The aim is to find, among 11 crystals that contain lanthanum, one whose bulk modulus comes to 118.54 GPa, within 4.00 GPa. I ran PET-OMat-S in UPET for one candidate at a time. The table below lists the mean nearest-neighbour distance of each candidate, taken from earlier calculations.

```
candidate       structure  mean nearest-neighbour distance (Å)
LaAl2         cubic Laves                                 3.05
La2Ga3In9              Cm                                 2.88
Li4LaNbN4            P2/m                                 2.05
LaGdB12             Fm-3m                                 1.85
La2Ag17              R-3m                                 2.88
LaMn4Zn8           I4/mmm                                 2.59
LaYCo4Au4As4           Pm                                 2.54
LaFe2BiO6             R-3                                 2.07
La2ZnCu2Sn             Pc                                 2.68
LaSmNi2Rh2           Imm2                                 2.75
RbLi4La            P6/mmm                                 3.31
```

For crystals that contain lanthanum, the earlier data suggest a pattern: the mean nearest-neighbour distance and the bulk modulus mostly move in opposite directions. So when I needed a lower bulk modulus, I looked at candidates with a larger mean nearest-neighbour distance. The search began with LaAl2, which gave a bulk modulus of 62.55 GPa. Since the result was too low, the next candidate needed a smaller mean nearest-neighbour distance. I chose LaYCo4Au4As4, with 2.54 Å, and got 93.02 GPa. Following a straight line through the last two results leads to a mean nearest-neighbour distance of about 2.11 Å. I ran LaFe2BiO6, the nearest remaining candidate at 2.07 Å, and obtained 120.02 GPa. The value is close enough to 118.54 GPa, so this crystal is the one I wanted, found after three runs.